Screening of crystals that contain tantalum for mean nearest-neighbour distance

Which of 17 crystals that contain tantalum has a mean nearest-neighbour distance of 2.04 Å, to within 0.03 Å? To answer this, the mean nearest-neighbour distance is calculated for individual candidates in turn, using SevenNet-0 in SevenNet. Known values of the mean atomic mass for the candidates are as follows.

| candidate | structure | mean atomic mass (u) |
|---|---|---|
| Ti2Ta2NbNi5 | P4/mmm | 84.40 |
| Ta4CoNi | P4/mmm | 140.24 |
| TaNb3W4Mo4 | Cm | 131.57 |
| HfTa3O8 | Pmmm | 70.78 |
| Ta2NbN3 | Amm2 | 82.80 |
| Ta2Mo3 | I4/mmm | 129.95 |
| TaN | P-62m | 97.48 |
| Ta5P6 | P6_3/mcm | 99.14 |
| TaPd | CsCl type | 143.69 |
| HfTaCrN3 | Imm2 | 75.58 |
| Hf2TaNbRe2 | C2/m | 167.21 |
| HfTaRu2O8 | C2/m | 57.46 |
| TaNbO5 | Cm | 50.55 |
| HfTa2CN2 | P3m1 | 96.74 |
| TaAg3 | Cu3Au type | 126.14 |
| Sr4TaNbAl2O12 | I4/mmm | 43.51 |
| RbTa2O5 | Cmmm | 65.92 |

Among crystals that contain tantalum, a higher mean atomic mass has in earlier results mostly gone with a larger mean nearest-neighbour distance. The choice of candidates is guided accordingly.

The first candidate is TaN, whose mean nearest-neighbour distance comes out as 2.10 Å.

The result lies above the target, so HfTa2CN2 is taken next because of its lower mean atomic mass of 96.74 u. It gives 2.20 Å.

The value for HfTa2CN2 departs from the target in the direction opposite to that expected. Factors other than the mean atomic mass are therefore involved. The search is continued. With the result too high, a candidate with a lower mean atomic mass is selected, namely HfTaCrN3 at 75.58 u. It yields 2.12 Å.

The linear estimate based on the last two results corresponds to a mean atomic mass of approximately 54.42 u. The next candidate is therefore HfTaRu2O8, with 57.46 u, which gives 2.02 Å.

This crystal matches the target of 2.04 Å within the tolerance. The search ends after four runs.